## Searching among films with (10-11) faces for a chosen ionisation energy

Here we search 11 films with (10-11) faces for an ionisation energy of 8.23 eV, allowing 0.20 eV. The calculations use PBEsol in VASP and treat one candidate at a time.

From earlier calculations, the band gap of each candidate is already known. The values are listed below.

| candidate | crystal structure | film | band gap (eV) |
|---|---|---|---|
| SrSb2O6(10-11) | P-31m | 7.0 Å | 2.232 |
| Li2ZrN2(10-11) | P-3m1 | 7.5 Å | 0.971 |
| Si6SO11(10-11) | – | 14 Å, S at the surface | 1.253 |
| NaNbO3(10-11) | R-3 | 4.4 Å | 3.882 |
| BaCd2Sb2(10-11) | P-3m1 | 3.7 Å | 0.637 |
| In2O3(10-11) | R-3c | 9.1 Å | 0.949 |
| Sc2O3(10-11) | P-3m1 | 10.3 Å | 0.841 |
| TiO2(10-11) | P3_221 | 3.9 Å | 2.675 |
| CdTiO3(10-11) | R-3 | 4.3 Å | 2.372 |
| CaZn2P2(10-11) | P-3m1 | 6.1 Å | 0.945 |
| Al2O3(10-11) | R-3c | 5.9 Å | 4.945 |

Earlier results for films with (10-11) faces show that those with a larger band gap mostly have a higher ionisation energy. We use this to guide the choice of candidates.

We start the search with In2O3(10-11) and obtain 6.55 eV.

The result is below the target. We therefore choose a candidate with a larger band gap, namely SrSb2O6(10-11) at 2.232 eV, and obtain 6.67 eV.

This is too low, so we turn to a crystal with a larger band gap: NaNbO3(10-11), whose band gap is 3.882 eV. It gives 6.52 eV.

With NaNbO3(10-11), the value moved away from the target rather than towards it. The band gap alone does not settle the question, so the search continues. Since the value is too low, the next candidate should have a larger band gap. We take Al2O3(10-11), with 4.945 eV, which gives 8.22 eV.

With this, the target of 8.23 eV is met, and the search among the crystals ends.